Using Quantum ESPRESSO at the PBE level, I search 12 films that contain mercury for a work function of 3.94 eV, with a tolerance of 0.07 eV, calculating one candidate at a time.

The mean nearest-neighbour distance of each candidate is known from earlier calculations and is listed in the table below.

| candidate | crystal structure | film | mean nearest-neighbour distance (Å) |
|---|---|---|---|
| Na3In2Hg4(10-10) | – | 14 Å, In at the surface | 3.098 |
| Ca4AgHgSi2(010) | – | 8 Å, Hg at the surface | 2.858 |
| HgPd2Pt(010) | C2/m | 7.3 Å | 2.725 |
| Na3Al2Hg4(10-10) | – | 14 Å, Al at the surface | 2.979 |
| Na6Cu2HgO6(110) | – | 7 Å, Cu at the surface | 2.075 |
| LiMgHgPd(110) | F-43m | 6.9 Å | 2.746 |
| Hg3Te2S(110) | – | 14 Å, S at the surface | 2.717 |
| NaHg2(10-10) | P6/mmm | 9.0 Å | 3.171 |
| MgHg2(100) | I4/mmm | 9.8 Å | 2.963 |
| NaHg(001) | Cmcm | 8.0 Å | 3.140 |
| SrHg(110) | CsCl type | 8.5 Å | 3.414 |
| ZnHg2(0001) | – | 7 Å, Hg at the surface | 2.633 |

Earlier results for films that contain mercury show that those with a larger mean nearest-neighbour distance mostly have a smaller work function. I use this trend to guide the choice of the next candidate. SrHg(110) is calculated first and gives 2.80 eV. The value lies below the target, so I select MgHg2(100), with a smaller mean nearest-neighbour distance of 2.963 Å. I find 3.95 eV. This crystal matches the target of 3.94 eV within the tolerance, so it is the one I was looking for. The search took two runs.